**Finding the pressure at which CaS (rock salt) reaches a target minimum direct gap**

The task is to find the pressure at which CaS (rock salt) has a minimum direct gap of 3.084 eV, to within 0.009 eV. Each run uses PBE+D3(BJ) in CP2K 2026.2. Runs can only be done at 0, 1.5, 3 and 6 GPa. Nothing in between is available.

The search begins at 0 GPa, with a result of 3.104 eV.

With the first run at an extreme setting giving too high a value, there was only one way to go, and 1.5 GPa was run next, giving 3.061 eV.

No available setting meets the tolerance. The neighbours 0 GPa and 1.5 GPa bracket 3.084 eV, and of these 0 GPa comes closest at 3.104 eV. Linear interpolation puts the target near 0.7 GPa.